## Determination of the biaxial strain in the (0001) plane at which ZrHfTiTe6 (P3m1) attains a given mean nearest-neighbour distance

The question to be answered is at which biaxial strain in the (0001) plane the mean nearest-neighbour distance of ZrHfTiTe6 (P3m1) reaches 2.8424 Å, within 0.0009 Å. It is answered by calculations with PBE+D3(BJ) in GPAW. It is assumed that runs are possible at -1.5, -0.75, 0, +0.75 and +1.5 % and at no other settings.

A starting value of 2.8331 Å is obtained at 0 %. It is known that stretching a crystal usually moves its atoms apart. With the current value too low, the setting is therefore moved to +0.75 %, and 2.8378 Å is obtained. Drawing a straight line through the two most recent results places the target at about +1.48 %. The calculation is carried out at +1.5 %, the setting closest to this, giving 2.8425 Å. Since this lies within the tolerance, no further run is needed.